Goal: the pressure where ZrB2 (P6/mmm)'s lattice parameter a comes to 3.1254 Å, within 0.0020 Å. Calculations are done with PET-OMAD-S in UPET 0.3.1. Runs are possible only at 0, 2.5, 5, 7.5 and 10 GPa.

We begin at 2.5 GPa and get 3.1453 Å. So far the value is too high. Since pressure usually shortens the lattice parameters, we move to 5 GPa. The result is 3.1349 Å. A linear estimate from the last two runs gives about 7.3 GPa. The closest setting we can use is 7.5 GPa. The result is 3.1244 Å. This is within the tolerance. The search ends.